On the biaxial strain in the (10-10) plane required for a specified mean nearest-neighbour distance in MgCdSeS (P3m1)

This section seeks the biaxial strain in the (10-10) plane for which MgCdSeS (P3m1) attains a mean nearest-neighbour distance of 2.529 Å, allowing a deviation of 0.002 Å. The mean nearest-neighbour distance is calculated with PET-OMAD-S using UPET 0.3.1. Runs were possible at -2.4, -1.2, 0, +1.2 and +2.4 % only, and the discussion below is confined to these settings.

A first run is made at 0 %, yielding 2.521 Å. At +1.2 %, the calculation gives 2.528 Å. This setting was selected because the preceding value was too low and because stretching a crystal usually moves its atoms apart. The result agrees with the target of 2.529 Å to within the tolerance, so no further runs are required.